Let's find the strain along [111] under uniaxial stress at which the phonon-limited electron mobility at 300 K across the stress of Mg2Si (antifluorite) hits 561.2 cm²/(V s), within 10.0 cm²/(V s). We use Quantum ESPRESSO 7.5 with PBEsol for each run. For the mobility, the bands were fitted to HSE06 in VASP, and the electron–phonon couplings come from a GGA in Quantum ESPRESSO. The settings we can run are -1.6, -0.8, 0, +0.8 and +1.6 %, and those are the only ones available to us.

The first run is at +0.8 %, and it gives 444.6 cm²/(V s).

The result is too low, and we need a second point to know which way to move. At 0 % we get 518.3 cm²/(V s).

The linear estimate from the last two runs is about −0.47 %. We take −0.8 %, the nearest setting we have, which gives 564.2 cm²/(V s).

That falls within the tolerance, so we are done.